We searched for the biaxial strain in the (100) plane that brought the volume per atom of LaClO (P4/nmm) to 20.205 Å³, within 0.060 Å³, using PBE calculations performed with VASP 6.6.1. The grid of settings comprised 0, +1.5, +3 and +4.5 % only.

A first calculation was made at 0 % and gave 19.852 Å³. The run so far had given a value that was too low. The next setting, +1.5 %, was taken on the side indicated because stretching a crystal usually gives it more volume. It yielded 20.240 Å³. This agreed with the target of 20.205 Å³ within the tolerance, and no more runs were needed after two runs.